**Finding the right biaxial strain in the (010) plane for a chosen band gap in WMo3Te8 (Imm2)**

The goal is a band gap of 0.853 eV for WMo3Te8 (Imm2), give or take 0.009 eV. The question is what biaxial strain in the (010) plane gets there. We use r2SCAN+rVV10 calculations in VASP to find out. Runs were possible at a fixed set of settings only. These were -0.75, 0, +0.75 and +1.5 %.

A first calculation at 0 % gives 0.892 eV. The result is above the target. We need a second point to learn the direction. At +1.5 %, we get 0.722 eV.

The target lies between the results at 0 % and +1.5 %. So we try +0.75 %, which lies in between. It gives 0.849 eV. The value is within the tolerance. No further runs are needed.